Choosing the biaxial strain in the (001) plane that gives ZrNbN2 (P4/mmm) a target density

We want the biaxial strain in the (001) plane that brings the density of ZrNbN2 (P4/mmm) to 7.792 g/cm³, with a tolerance of 0.009 g/cm³. To find it, we run calculations with PBEsol in VASP at several settings. Only the settings -0.5, 0, +0.5 and +1 % are open to us, so we work with these.

Run one is at 0 % and yields 7.913 g/cm³. With the result too high, we use a piece of physics: stretching a crystal usually lowers its density. That puts the next setting at +1 %, and the calculation gives 7.794 g/cm³. We are within the tolerance now, and the search stops.